To find the strain along [1-100] under uniaxial stress that brings the volume per atom of MoS2 (P6_3/mmc) to 17.651 Å³ (tolerance 0.010 Å³), we ran a series of vdW-DF-C09 calculations in SIESTA 5.4.2. Within this study, runs can be made at 0, +0.75, +1.5 and +2.25 % and at no other setting.

We started at +1.5 %, which gives 17.568 Å³. At this stage the result was too low. It is known that stretching a crystal usually gives it more volume, so +2.25 % was chosen next, giving 17.646 Å³. This lies within the tolerance, and the search for 17.651 Å³ ended after two runs.